### A screen of crystals of 5 elements for a target effective hole mass

Our target is an effective hole mass of 1.79 mₑ, within 0.07 mₑ, among 9 crystals of 5 elements. Candidates are calculated one at a time with PBE in CP2K. The crystal structures had been relaxed with LDA before these calculations. The following table collects the band gap for each candidate, as obtained in earlier calculations.

| candidate | band gap (eV) |
|---|---|
| HfSiGeSnO8 (I-4m2) | 2.55 |
| Zr3HfTe2S2O4 (P1) | 1.50 |
| Li2SnBiAsS6 (P3) | 0.41 |
| SrTiSnPbO6 (I-4) | 2.75 |
| MgZnCdHg3Te6 (P1) | 0.32 |
| Sr2ZrHfS5O (Cm) | 0.62 |
| LaScAlBiO6 (R3) | 2.85 |
| LuY2ScTa4O16 (C2) | 3.90 |
| HfTiSiGeO8 (I-4m2) | 2.96 |

In earlier results for crystals of 5 elements, candidates with a larger band gap mostly also had a larger effective hole mass, so we let the band gap steer the search.

1. The first candidate is MgZnCdHg3Te6, with an effective hole mass of 0.09 mₑ.
2. This is too low, so we turn to a crystal with a larger band gap: HfSiGeSnO8, whose band gap is 2.55 eV. It gives 2.21 mₑ.
3. The result exceeds the target, which points to a smaller band gap. We therefore take Zr3HfTe2S2O4 (1.50 eV) and obtain 0.62 mₑ.

None of the candidates left untried has a band gap between 1.50 eV and 2.55 eV, which is where the results and the search rule place the crystal we want. We therefore close the search without a match. Of all the crystals computed, HfSiGeSnO8 came nearest, at 2.21 mₑ.